Which of 12 crystals of three elements has a minimum direct gap of 0.480 eV (tolerance 0.040 eV)? Candidates are evaluated sequentially with PBE+SOC in GPAW. The calculations used structures relaxed at the PBEsol level. Prior values of mean atomic mass for every candidate are given in the table below.

| candidate | structure | mean atomic mass (u) |
|---|---|---|
| Cs2TeI6 | Fm-3m | 128.3 |
| GeSnO4 | F-43m | 42.6 |
| AlInAs2 | R3m | 72.9 |
| MgSnSe2 | R-3m | 75.2 |
| CdSnP2 | I-42d | 73.3 |
| Cs2PtI6 | Fm-3m | 135.8 |
| BaPCl | Cc | 67.9 |
| BaCd2As2 | P-3m1 | 102.4 |
| Ga3As2P | P6_3mc | 65.0 |
| GaIn2P3 | Imm2 | 65.4 |
| AgHF2 | R-3m | 36.7 |
| CdZnS2 | P3m1 | 60.5 |

For crystals of three elements, a smaller minimum direct gap is mostly found together with a higher mean atomic mass, according to earlier results. Candidates are chosen accordingly.

For BaCd2As2, the first candidate, the calculated minimum direct gap is 0.218 eV.

The value falls short of the target. MgSnSe2, whose mean atomic mass is lower at 75.2 u, is calculated next. It gives 0.404 eV.

Assuming a straight line through the last two results, the target lies at a mean atomic mass of about 64.1 u. Ga3As2P (65.0 u) is closest and yields 0.739 eV.

The last two points, taken as linear, give a mean atomic mass of about 72.9 u for the target. The nearest remaining candidate, AlInAs2 with 72.9 u, gives 0.465 eV.

As this result lies within tolerance of the target value, this crystal is the one sought.